Finding the biaxial strain in the (001) plane at which TiNbAl5Cu (P4/mmm) reaches a chosen volume per atom

This part asks at which biaxial strain in the (001) plane the volume per atom of TiNbAl5Cu (P4/mmm) comes to 15.73 Å³, with a tolerance of 0.04 Å³. To answer this, calculations were run with PBEsol in VASP 6.6.1. Calculations can only be carried out at the following settings: -2, -1, 0, +1 and +2 %.

Starting at −2 %, the calculated value is 14.90 Å³. Because stretching a crystal usually gives it more volume, and the value at this point is too low, it makes sense to move to 0 %. This run gave 15.34 Å³.

Following a straight line through the last two points, the target should be reached at about +1.8 %. At +2 %, the closest setting available, the result is 15.76 Å³. This meets the target of 15.73 Å³ within the tolerance, and the search ends.